Problem: find one of 8 crystals that contain oxygen with a mean nearest-neighbour distance of 1.75 Å, allowing 0.02 Å. Calculations use SevenNet-l3i5 in SevenNet, one candidate at a time.

The candidates and their known mean atomic masses:

| candidate | mean atomic mass (u) |
|---|---|
| LaScBe2O5 (Cc) | 31 |
| In4CO4 (Cmc2_1) | 59 |
| SrCaRu2O6 (Imm2) | 43 |
| KSrCO3F (P-6m2) | 29 |
| CaSi2O5 (C2/c) | 22 |
| Sr2ScReO6 (Fm-3m) | 50 |
| Lu2YAl3O9 (Cmmm) | 44 |
| SmO (rock salt) | 83 |

Earlier results for crystals that contain oxygen show that those with a higher mean atomic mass mostly have a larger mean nearest-neighbour distance. This guides the choice of the next candidate.

For Sr2ScReO6, the first candidate, the calculation gives 2.16 Å.

The result exceeds the target. We therefore choose CaSi2O5, whose mean atomic mass is lower (22 u), and obtain 1.75 Å.

This is the required crystal. The search took two runs.